Question: at which strain along [0001] under uniaxial stress does the band gap of Al2GaAs2P (P3m1) reach 1.155 eV, within 0.007 eV? Calculations with LDA in GPAW answer it. Before these calculations, all structures had been relaxed with PBE. Runs are available only at -1.5, -0.75, 0, +0.75 and +1.5 %.

First run: 0 %, giving 1.107 eV. That is too low. One run does not show which way to go. A second run is made at +0.75 %. It gives 1.067 eV. The last two runs, joined by a straight line, point to about -0.90 %. The closest available setting is -0.75 %, which gives 1.137 eV. Still short of the target, in the right direction. The next run is at -1.5 %, giving 1.157 eV. Result: -1.5 %, with 1.157 eV. This meets the target.